Runs with LDA in Quantum ESPRESSO are used to pin down the strain along [11-20] under uniaxial stress at which the mean nearest-neighbour distance of CaHfO2F2 (R3m) equals 2.120 Å, to within 0.001 Å. We can run at -2.4, -1.6, -0.8 and 0 % and at no other settings.

We begin at 0 %, which gives 2.123 Å.

-0.8 % was chosen next because stretching a crystal usually moves its atoms apart and the last value was too high. It comes out at 2.120 Å. Inside the tolerance, so no further runs are needed. Two runs in all.